Finding the pressure that gives Al4SbAsN2 (P3m1) a set mean nearest-neighbour distance

At which pressure does the mean nearest-neighbour distance of Al4SbAsN2 (P3m1) come to 2.148 Å, within 0.004 Å? We find out with PBEsol in VASP 6.6.1. We restrict the search to the settings we can compute, which are 0, 5, 10, 15 and 20 GPa.

We start at 0 GPa. The result is 2.161 Å. Physics points the way here: pressure usually brings the atoms closer together. With the value too high, we pick 10 GPa. The result is 2.123 Å. We draw a straight line through the last two results. It hits the target near 3.4 GPa. We run at 5 GPa, the closest setting, and get 2.146 Å. We are within the tolerance now, and the search stops after three runs.